Goal: a band gap of 4.38 eV for LiAsF6 (R-3), within 0.01 eV, by adjusting the biaxial strain in the (10-10) plane. All runs use PBE in SIESTA. Calculations can be run at 0, +1, +2 and +3 %, but not at values in between or beyond these.

My first run is at 0 % and gives 4.46 eV.

Because the first run, at the end of the range, gave a value that was too high, I could only move in one direction. I chose +1 % and obtained 4.44 eV.

The direction was right, but the step fell short, so the next run is at +2 %. It yields 4.41 eV.

From the last two runs, a linear estimate gives roughly +3.0 %. I use +3 %, as close as the settings allow, and get 4.38 eV.

This result is close enough to the target of 4.38 eV, and I end the search after four runs.